Calculations with PBE in Elk were run for SrO (rock salt) to find the share of Sr replaced by Ba giving a band gap of 2.418 eV, within 0.070 eV. The calculations started from crystal structures that had been relaxed with PBEsol. Runs could be carried out only at 0, 25, 50, 75 and 100 %.

The search began with a run at 75 % and a result of 2.071 eV.

Because the value was too low and one run could not tell the direction, the next run was placed at 50 %. It gave 2.161 eV.

Since the last step had not gone far enough, the next run was at 25 %. The result was 2.453 eV.

That result was close enough to 2.418 eV, so the search stopped after three runs.

An interpolation between the runs gave about 28.0 % as the setting for exactly 2.418 eV.